At what strain along [001] under uniaxial stress does the volume per atom of YScAlN3 (C2/m) come to 11.70 Å³, within 0.01 Å³? To find out, we ran PBE calculations in VASP 6.6.1 at several settings. The calculations can only be carried out at -1.2, 0, +1.2 and +2.4 %, so the answer has to come from among these settings.

Starting from 0 %, the result is 11.66 Å³. Our current value is too low. Physics points the way here: stretching a crystal usually gives it more volume. Following that, we moved to +2.4 % and obtained 11.76 Å³. A straight line through the last two runs reaches the target at about +1.0 %. The nearest available setting is +1.2 %, and it gives 11.70 Å³. That is close enough to the target of 11.70 Å³, and no further runs are needed.

Below, each run mentioned in the text appears once, in the same order as it was made.

```
strain (%)	volume per atom (Å³)
0	11.66
2.4	11.76
1.2	11.70
```